Finding the thickness of a film with (11-20) faces at which HfTiN2 (P-6m2) reaches a target mean nearest-neighbour distance

At what thickness of a film with (11-20) faces is the mean nearest-neighbour distance of HfTiN2 (P-6m2) equal to 2.119 Å, within 0.003 Å? We answer with SevenNet-0 runs in SevenNet. The available settings are limited to 4.5, 6.1, 7.6 and 9.1 Å.

A first run at 4.5 Å yields 2.059 Å. An end setting was used first and its value is too low. Only one side is left to search, and 7.6 Å comes next, with 2.111 Å.

Not far enough yet. The next run, further along at 9.1 Å, gives 2.121 Å. The result meets the target 2.119 Å within the tolerance, so no further run is needed.